### Exercise: screening crystals of two elements for a chosen density

Using PBE in VASP, I calculate the density of 9 crystals of two elements one by one until one comes to 9.814 g/cm³, within 0.300 g/cm³.

For each candidate I already have the mean atomic mass, shown in the table below.

```
candidate             mean atomic mass (u)
Zn2N (P-6m2)                          48.3
IrF (CsCl type)                      105.6
MgW (NiAs type)                      104.1
SmO3 (Fm-3m)                          49.6
Ba3Mo (P6/mmm)                       127.0
Cs3Rh (Cu3Au type)                   125.4
Ta2Si (antifluorite)                 130.0
TaBr5 (F-43m)                         96.7
Mg7Te (R-3m)                          37.2
```

Earlier results for crystals of two elements show that those with a higher mean atomic mass mostly have a higher density. I use this to choose the next candidate.

I start with Mg7Te. The calculation gives 2.633 g/cm³. Too low. The next candidate should have a higher mean atomic mass, so I pick MgW (104.1 u), which gives 9.995 g/cm³. This is the crystal I was looking for, so the search ends after two runs.